Matching the film height of Al4TeSeS2 (single layer) to a goal through the share of Al replaced by Ga

Using r2SCAN in the unnamed code, we look for the share of Al replaced by Ga that brings the film height of Al4TeSeS2 (single layer) to 5.074 Å, with a tolerance of 0.006 Å. The available settings are limited to 0, 12.5, 62.5, 87.5 and 100 %.

Our first try is at 0 %, which gives 5.119 Å.

The value from the first run, made at one end of the range of settings, is too high. The remaining candidates all lie on one side of it. Taking 62.5 % next, we get 5.053 Å.

At 0 % we are on one side of the target and at 62.5 % on the other. A run at 12.5 %, between the two, gives 5.075 Å.

The result is close enough to the target, so we are done after three runs.

Here is a summary of all the runs above, kept in the order in which they were carried out.

```
share replaced (%),height (Å)
0,5.119
62.5,5.053
12.5,5.075
```